Finding the share of Nb replaced by Ta at which Nb3Sb (Pm-3n) reaches a target volume per atom

The question: at which share of Nb replaced by Ta does the volume per atom of Nb3Sb (Pm-3n) reach 18.572 Å³, within 0.004 Å³? We answer it with PBE calculations in VASP 6.6.1. Runs are possible only at 0, 33.3, 66.7, 83.3 and 100 %.

We start at 0 %. The result is 18.516 Å³.

As the first run was made at an end of the range and fell short, there is just one direction left to explore. Trying 66.7 % gives 18.569 Å³.

This is within the tolerance. The search ends after two runs.